I wanted to find the biaxial strain in the (010) plane at which NiPdGe2 (Pmn2_1) has a volume per atom of 15.196 Å³ (tolerance 0.010 Å³), so I ran CP2K with PBE at several settings. Runs are possible only at -2.4, -1.6, -0.8 and 0 %.

At 0 %, the first result was 15.451 Å³. The last result was too high, and since stretching a crystal usually gives it more volume, -0.8 % was the sensible next setting. That run gave 15.361 Å³.

From a linear estimate based on the last two results, the target should lie near -2.27 %. I ran the closest available setting, -2.4 %, and got 15.194 Å³. This meets the target of 15.196 Å³ within the tolerance, and I ended the search after three runs.